Searching niobium-doped crystals that contain oxygen for a chosen substitution energy

Out of 13 niobium-doped crystals that contain oxygen, which one comes to a substitution energy of 3.175 eV, within 0.200 eV? We check the candidates one after another with PBEsol in the unnamed code. Previous calculations provide a starting point: the distance to the site's neighbours of each candidate, shown here.

```
candidate   crystal structure                      defect  mean distance to neighbours (Å)
LaVO4                  P2_1/c  Nb-doped, cell of 24 atoms                            1.852
Ba4Ta2O9               P6_3/m  Nb-doped, cell of 30 atoms                            1.881
MoPbO4                 I4_1/a  Nb-doped, cell of 24 atoms                            1.866
Zr3HfO8                 I-42m  Nb-doped, cell of 24 atoms                            2.004
Y2O3                     C2/m  Nb-doped, cell of 30 atoms                            2.280
IrO2                 P4_2/mnm  Nb-doped, cell of 24 atoms                            1.981
TiSiO4                     C2  Nb-doped, cell of 36 atoms                            1.878
ZrHfSiGeO8                I-4  Nb-doped, cell of 48 atoms                            2.170
Zr2HfGeO8                  Pm  Nb-doped, cell of 24 atoms                            1.977
ScVO4                I4_1/amd  Nb-doped, cell of 36 atoms                            1.827
HfTi3O8                  C222  Nb-doped, cell of 36 atoms                            1.974
CaV2O6                   C2/m  Nb-doped, cell of 27 atoms                            1.929
La2Ti2O7               Cmc2_1  Nb-doped, cell of 44 atoms                            1.967
```

Among niobium-doped crystals that contain oxygen, a larger distance to the site's neighbours has mostly gone together with a higher substitution energy in earlier results. That helps decide which candidate to try. We start with Nb-doped La2Ti2O7, which comes out at 1.738 eV. That falls short of the target, which points to a larger distance to the site's neighbours. The choice is Nb-doped Zr3HfO8, with a distance to the site's neighbours of 2.004 Å, and it comes out at 3.363 eV. That settles it: this crystal is the one we were after.